For TiSnPb2O6 (Fm-3m), which pressure gives a change in volume per atom of −3.3 %, to within 0.1 %? Calculations with SevenNet-0+D3(BJ), run in SevenNet, will tell us. The set of available settings is limited to 1.5, 3, 4.5 and 6 GPa.

At 1.5 GPa, the first calculation gives −0.9 %. At the extreme setting the value is too high. With no setting further out to try, the search has to continue on the opposite side, and 4.5 GPa is the next candidate. Its result is −2.5 %. From a straight line through the two most recent points, the target lies near 6.0 GPa. At 6 GPa, the nearest available setting, the result is −3.3 %. As this falls within the tolerance, we stop the search, having made three runs in total.